Candidates among crystals of space group Pbam for a wanted formation energy

The question was which of these 11 crystals of space group Pbam has a formation energy of -1.733 eV/atom, give or take 0.080 eV/atom. I ran the candidates one by one with PBEsol in GPAW. For guidance I used the mean atomic mass, which is known for all of them:

| candidate | mean atomic mass (u) |
|---|---|
| Cd2SnO4 | 58.2 |
| Zn2SnO4 | 44.8 |
| Na2MgCl4 | 30.3 |
| Nb2O5 | 38.0 |
| Sc2Pt3Si2 | 104.5 |
| Ta2S5 | 74.6 |
| Ta2O5 | 63.1 |
| Mg2SnO4 | 33.0 |
| Cd2SiO4 | 45.3 |
| BaTa2O6 | 66.1 |
| Ta2Se5 | 108.1 |

The choice follows a trend seen for crystals of space group Pbam: where the mean atomic mass is higher, the formation energy is mostly higher too. The first candidate was Na2MgCl4. Its formation energy came out at -1.893 eV/atom. The result was below the target. So I went to a higher mean atomic mass and chose Mg2SnO4 (33.0 u). That gave -2.316 eV/atom. Mg2SnO4 went the wrong way, despite the rule of thumb. Mean atomic mass clearly isn't the whole story. The search continued. Since the value is too low, Cd2SiO4 follows, its mean atomic mass being higher at 45.3 u. It yields -1.715 eV/atom. This one fits, so I stopped here.